## Finding the biaxial strain in its plane that gives WSeS (single layer) the mean nearest-neighbour distance I want

The aim is to locate the biaxial strain in its plane for which the mean nearest-neighbour distance of WSeS (single layer) comes to 2.4591 Å within 0.0010 Å, using PBEsol in GPAW. We can run the calculation at -2.4, -1.2, 0, +1.2 and +2.4 % and at no other setting.

The first run, at 0 %, gives 2.4430 Å. At this point the result is too low. We know that stretching a crystal usually moves its atoms apart, so the search moves to +1.2 %, and that run gives 2.4507 Å.

A straight line through the last two runs reaches the target at about +2.5 %. The nearest available setting is +2.4 %, which gives 2.4589 Å. This is close enough to the target of 2.4591 Å, and the search ends after three runs.